This entry searches 12 crystals of space group R3m for one whose elastic constant C12 is 245.7 GPa to within 4.0 GPa. Candidates are calculated one after another with SevenNet-l3i5, using SevenNet 0.13.0. Earlier calculations have already provided the volume per atom of every candidate, summarised in the table that follows.

```json
[
  {"candidate": "In2SbP", "volume per atom (Å³)": 31.60},
  {"candidate": "Ti2NbCr2N5", "volume per atom (Å³)": 9.54},
  {"candidate": "InNiAg2Au", "volume per atom (Å³)": 17.68},
  {"candidate": "MgSnBi2", "volume per atom (Å³)": 39.79},
  {"candidate": "Zn2Cd2Te3Se", "volume per atom (Å³)": 31.26},
  {"candidate": "NbSiC2", "volume per atom (Å³)": 12.40},
  {"candidate": "SiC", "volume per atom (Å³)": 10.50},
  {"candidate": "NbSi7C8", "volume per atom (Å³)": 10.95},
  {"candidate": "Zn2In2CdO6", "volume per atom (Å³)": 14.03},
  {"candidate": "Be2Cd3Te5", "volume per atom (Å³)": 30.96},
  {"candidate": "Al4SbAs2P", "volume per atom (Å³)": 24.39},
  {"candidate": "Mg2Zn3TeSe4", "volume per atom (Å³)": 26.22}
]
```

Earlier results for crystals of space group R3m point to a tendency for the elastic constant C12 to be lower when the volume per atom is larger, and the search makes use of this.

First to be calculated is Be2Cd3Te5, which comes out at 30.1 GPa. As the result is too low, the search moves to a smaller volume per atom and takes Ti2NbCr2N5 (9.54 Å³), which comes out at 246.1 GPa. The calculation for Ti2NbCr2N5 gives 246.1 GPa, close enough to 245.7 GPa. In all, two runs were needed.